## NbVW2S8 (Pmm2): adjusting biaxial strain in the (010) plane to reach a chosen in-plane stress

This search fixes the biaxial strain in the (010) plane for which NbVW2S8 (Pmm2) reaches an in-plane stress of 2.037 GPa, give or take 0.400 GPa. Calculations: PBE+D3(BJ), VASP 6.6.1. We can run the calculations only at -1.5, -0.75, +0.75 and +1.5 %.

First run at +1.5 %: 3.656 GPa. The current value is too high. Because more stretching needs more tensile stress, the search continues with -0.75 % and gets -1.981 GPa. The linear estimate from the last two runs points to +0.85 %. We run at +0.75 %, the closest setting we have, and get 1.882 GPa. That is within the tolerance. The search takes three runs in total.